Exercise: at which share of Te replaced by Se does the elastic constant C11 of BiSbTe3 (R3m) reach 65.1 GPa, within 0.7 GPa? We answer this with calculations using PET-OMat-S+D3(BJ) in UPET. A calculation is possible at 0, 33.3, 66.7 and 100 %, but at no other setting.

The first run is at 66.7 %. It gives 73.8 GPa. We are too high, but one run cannot show the way. The next run is at 100 %. It gives 76.8 GPa. Wrong direction. Next is 33.3 %, on the other side, which gives 64.9 GPa. At 33.3 % we get 64.9 GPa. This is close enough to 65.1 GPa. In total we made three runs.